### Mean nearest-neighbour distance of WSiC2 (P6_3mc) as a function of biaxial strain in the (10-10) plane

Task: find the biaxial strain in the (10-10) plane that brings the mean nearest-neighbour distance of WSiC2 (P6_3mc) to 1.944 Å (tolerance 0.002 Å). Method: PBE, program: GPAW 26.7.0. Only the following settings are available for calculation: -3.6, -2.4, -1.2 and 0 %.

A first calculation at −3.6 % returns 1.903 Å. The last result is too low, and stretching a crystal usually moves its atoms apart. Accordingly, −2.4 % is tried next. It yields 1.915 Å.

The linear estimate from the last two runs is about +0.5 %. The next run is at the nearest setting, 0 %, and gives 1.944 Å. The result lies within the tolerance, and the search stops here, after three runs.

The runs described above are listed below in the order in which they were made.

```
strain (%)  mean nearest-neighbour distance (Å)
−3.6                                      1.903
−2.4                                      1.915
0                                         1.944
```